We're looking among 9 crystals that contain silicon for one with an effective electron mass of 0.335 mₑ, to within 0.020 mₑ. We work through them one by one, using PBE+D3(BJ) in SIESTA 5.4.2. The structures themselves were relaxed beforehand with PBE. For each candidate, the band gap is already known from earlier calculations, as shown in the table.

```
candidate,structure,band gap (eV)
Si2Ge3SnN8,R-3m,1.19
La3AgSiS7,P6_3,1.91
Si3Ge3N8,R-3m,1.54
SiGe5N8,R-3m,2.07
Si4SnC5,Imm2,0.87
SiGeO4,C2,4.14
SnSiO4,Pmmm,1.25
SiC,R3m,1.85
Si3Ge3N8,C2,2.79
```

Earlier results for crystals that contain silicon show that those with a larger band gap mostly have a larger effective electron mass. We can use that to guide the choice.

1. The first candidate is La3AgSiS7, which gives 1.013 mₑ.
2. The value being too high, the search turns to Si4SnC5, which has a smaller band gap (0.87 eV). Its calculated value is 0.292 mₑ.
3. Fitting a straight line through the last two results, we'd want a band gap of roughly 0.93 eV. Si2Ge3SnN8 comes closest among the rest at 1.19 eV. It gives 0.332 mₑ.

That matches the target of 0.335 mₑ within the tolerance, so this crystal is the one we wanted.